Tuning the volume per atom of TaSn2Se6 (P-3m1) by biaxial strain in the (0001) plane

The target is a volume per atom of 24.26 Å³ for TaSn2Se6 (P-3m1), with an accepted deviation of 0.06 Å³. The required biaxial strain in the (0001) plane is found from a series of PBE+D3(BJ) calculations in VASP. The available settings are limited to 0, +1, +2 and +3 %, and no runs are possible at other values.

Starting at 0 %, the first result is 24.10 Å³.

So far the result is too low. It is known that stretching a crystal usually gives it more volume. The search is therefore moved to +1 %, and 24.41 Å³ is obtained.

The search ends without a match. Between 0 % and +1 %, which are neighbours among the available settings, the target of 24.26 Å³ is crossed, yet both results fall outside the tolerance. +1 % comes closest, giving 24.41 Å³. Linear interpolation places the target at about +0.5 %.